Runs with PBE+D3(BJ) in VASP 6.6.1 determine at which biaxial strain in the (001) plane the volume per atom of Se2S (C2) equals 22.935 Å³, within 0.070 Å³. For this question, the workflow performs runs at -3, -2, -1 and 0 % and at no intermediate setting.

We start at 0 % and obtain 23.880 Å³. The current result is too high, and stretching a crystal usually gives it more volume. The next run therefore uses -1 % and yields 23.515 Å³. A linear estimate from the last two runs puts the target near -2.6 %. We run at -3 %, the closest available setting, and obtain 22.809 Å³. With the target bracketed by -3 % and -1 %, the next setting is -2 %, which gives 23.160 Å³. Both neighbouring settings, -3 % and -2 %, miss the tolerance, although their results lie on either side of the target of 22.935 Å³. Of the two, -3 % is closer, with 22.809 Å³. A linear estimate puts the target at about -2.6 %.

The runs described above appear below in the order in which they were carried out.

```
strain (%),volume per atom (Å³)
0,23.880
-1,23.515
-3,22.809
-2,23.160
```